Screening of crystals of three elements for a target bulk modulus

A bulk modulus of 127 GPa, within 8 GPa, is the target for a search among 15 crystals of three elements. Each candidate is calculated in turn with r2SCAN in the unnamed code. For each candidate, the volume per atom has been obtained in earlier calculations. The values are as follows.

| candidate | volume per atom (Å³) |
|---|---|
| Ir3Sn2S2 (R-3m) | 18.111 |
| Ti2AlB (P6_3/mmc) | 15.025 |
| Si5SnC6 (P3m1) | 11.233 |
| Ba2SrF6 (P-3m1) | 18.599 |
| HgCdTe2 (R3m) | 35.379 |
| TiAl2Rh (P-6m2) | 15.237 |
| ZrVC2 (P4/mmm) | 11.097 |
| Cu2PtRh (I4/mmm) | 13.118 |
| TaNbMo2 (P2/m) | 16.672 |
| Ru2SiGe (P4/mmm) | 13.002 |
| Mg3ZnIn2 (P-62m) | 21.735 |
| Zn2TeSe (P-4m2) | 25.586 |
| Zr2TeSe (Amm2) | 22.135 |
| Zr2RuB (P6_3/mmc) | 16.461 |
| AlGaAu (R-3m) | 18.341 |

A trend is known from earlier results for crystals of three elements: a larger volume per atom mostly goes with a lower bulk modulus. It is applied here to guide the choice. Calculation of the first candidate, HgCdTe2, yields 40 GPa. A smaller volume per atom is sought because the last value is too low. The candidate Zr2TeSe (22.135 Å³) is taken and gives 106 GPa. From a straight line through the two most recent points, a volume per atom of about 17.921 Å³ is expected to meet the target. Among those left, Ir3Sn2S2 (18.111 Å³) is nearest, and its result is 131 GPa. The crystal sought is thereby found, and no further candidates are examined.